The aim is the pressure that brings the bulk modulus of IrO2 (rutile) to 330 GPa within 3 GPa. The calculations use PBEsol in VASP. Calculations are available only at 0, 3, 6, 9 and 12 GPa.

At 12 GPa, the first calculation yields 357 GPa. The first run sat at the edge of the available settings and exceeded the target. The search therefore moved inward to 6 GPa, where the result was 330 GPa. The target of 330 GPa is thus met within the tolerance, and the search stops here.